Which crystal to pick among bismuth-doped crystals that contain phosphorus for a target change in volume per atom

Which of 11 bismuth-doped crystals that contain phosphorus has a change in volume per atom of 1.312 %, within 0.070 %? The change in volume per atom was calculated with r2SCAN in the unnamed code, one candidate at a time. For reference, here is the distance to the site's neighbours of every candidate, taken from previous calculations.

```
candidate   crystal structure                      defect  mean distance to neighbours (Å)
MoP                   WC type  Bi-doped, cell of 36 atoms                            2.669
InP               zinc blende  Bi-doped, cell of 32 atoms                            2.765
MgGeP2                  I-42d  Bi-doped, cell of 40 atoms                            2.767
NaSnP                  P6_3mc  Bi-doped, cell of 24 atoms                            2.677
MgSnAsP            I2_12_12_1  Bi-doped, cell of 32 atoms                            2.744
SnP                 rock salt  Bi-doped, cell of 32 atoms                            2.844
GaP               zinc blende  Bi-doped, cell of 32 atoms                            2.618
CdGeP2                  I-42d  Bi-doped, cell of 40 atoms                            2.669
Mg2Si2AsP3                 C2  Bi-doped, cell of 64 atoms                            2.695
CdSiP2                  I-42d  Bi-doped, cell of 40 atoms                            2.768
Al2AsP                     Pm  Bi-doped, cell of 48 atoms                            2.631
```

Within bismuth-doped crystals that contain phosphorus, the distance to the site's neighbours and the change in volume per atom have mostly moved in opposite directions in earlier results: a larger distance to the site's neighbours, a smaller change in volume per atom. That helps decide where to look.

The search begins with Bi-doped Al2AsP, which gives 1.424 %.

Above the target, so the search turns to a larger distance to the site's neighbours. For Bi-doped MoP, with a distance to the site's neighbours of 2.669 Å, the result is 3.550 %.

The result for Bi-doped MoP moved away from the target, against the rule of thumb, so the distance to the site's neighbours is not all that matters. The search continues. Since the value is too high, the next candidate should have a larger distance to the site's neighbours. That is Bi-doped SnP, at 2.844 Å, and it yields 1.031 %.

Too low, so we looked for a smaller distance to the site's neighbours. The choice is Bi-doped CdSiP2, whose distance to the site's neighbours is 2.768 Å, and the result is 1.315 %.

This crystal meets the target of 1.312 % and is the one we wanted. The search took four runs.